Which of 11 crystals of space group P-1 had a band gap of 3.074 eV, to within 0.100 eV, was determined by calculating one candidate at a time with PBE in VASP. The crystal structures had been relaxed beforehand with PBEsol. For all candidates, the mean atomic mass had been known in advance:

| candidate | mean atomic mass (u) |
|---|---|
| Na4SnO4 | 30.5 |
| SrCaMg2O8 | 25.4 |
| Ge2Sb2Te5 | 114.1 |
| LuV4AgO12 | 37.7 |
| Hf4ZnAl2Ga4Ag | 101.7 |
| LuTa4AgO12 | 66.6 |
| TaNbO5 | 50.6 |
| HfTa2Nb2C5 | 78.6 |
| Na4GeO4 | 25.4 |
| BaCdAs2O7 | 46.5 |
| RuAs4 | 80.2 |

The choice of candidates followed earlier results for crystals of space group P-1, in which a higher mean atomic mass mostly came with a smaller band gap.

The first candidate, BaCdAs2O7, gave a band gap of 2.662 eV.

The result fell short of the target, and LuV4AgO12, whose mean atomic mass was 37.7 u, was chosen for its lower mean atomic mass. It gave 1.446 eV.

The result for LuV4AgO12 moved away from the target, against the rule of thumb, so the mean atomic mass was not all that counted. The search went on. Since the value was below the target, the search moved to a lower mean atomic mass with SrCaMg2O8, at 25.4 u, which gave 3.093 eV.

This crystal met the tolerance, and the search stopped after three runs.